## Films with (11-20) faces screened for surface energy

I used SevenNet-l3i5 in SevenNet 0.13.0 to find which of 11 films with (11-20) faces reaches a surface energy of 0.434 J/m². The tolerance was 0.100 J/m², and each run covered one candidate.

Here is the mean nearest-neighbour distance of each candidate, taken from earlier calculations.

```
candidate          crystal structure   film  mean nearest-neighbour distance (Å)
ZnCdTeSe(11-20)                  R3m  6.6 Å                               2.5434
In5As4P(11-20)                   R3m  4.3 Å                               2.6232
MgAl2(11-20)                   P-3m1  7.4 Å                               2.8122
Al2Tl2CoAu(11-20)               R-3m  6.3 Å                               2.5284
ZrWC(11-20)                     P3m1  7.8 Å                               2.1195
NbN(11-20)                   WC type  7.3 Å                               2.1522
Al3NiCu(11-20)                 P-3m1  8.1 Å                               2.4240
InSb(11-20)                 wurtzite  9.4 Å                               2.8600
Ti3NbAl2C2(11-20)               P3m1  7.7 Å                               2.2364
Al3CoCu(11-20)                  P3m1  6.1 Å                               2.4230
Cd2PCl(11-20)                    R3m  6.5 Å                               2.4808
```

Earlier results for films with (11-20) faces show that those with a larger mean nearest-neighbour distance mostly have a lower surface energy. I used that to choose among the candidates.

Al3NiCu(11-20) came first. Its surface energy is 1.304 J/m².

That is too high. So the next candidate has a larger mean nearest-neighbour distance: In5As4P(11-20), at 2.6232 Å. It gives 0.386 J/m².

That settles it, after two runs in total.